To find the thickness of a film with (001) faces that brings the work function of ZrSi2 (Cmcm) to 4.369 eV (within 0.004 eV), a series of r2SCAN calculations was run in VASP. Prior to the calculations, each structure was relaxed with PBE. Only the following settings can be checked: 3.7, 5.5, 7.4 and 9.2 Å.

At 3.7 Å, the starting point, the result is 4.238 eV.

The first run used the setting at one end of the range, and its value came out too low. Only settings on one side remain, so 7.4 Å is next. It gives 4.356 eV.

Right direction, but short of the target. Going on to 9.2 Å gives 4.367 eV.

This lies within tolerance of the target of 4.369 eV, and the search ends after three runs.

Run log, in chronological order:

<table>
<tr><th>thickness (Å)</th><th>work function (eV)</th></tr>
<tr><td>3.7</td><td>4.238</td></tr>
<tr><td>7.4</td><td>4.356</td></tr>
<tr><td>9.2</td><td>4.367</td></tr>
</table>